The minimum direct gap of WSe2 (single layer) was to be brought to 1.700 eV, within 0.020 eV, by choosing the biaxial strain in its plane. Each run used PBEsol in Quantum ESPRESSO 7.5. Runs were possible only at 0, +1, +2 and +4 %.

At +2 %, the first run gave 1.447 eV.

One run below the target left the direction open, so the next was made at 0 %. It gave 1.702 eV.

The result fell inside the tolerance, so no further runs were made. The search took two runs.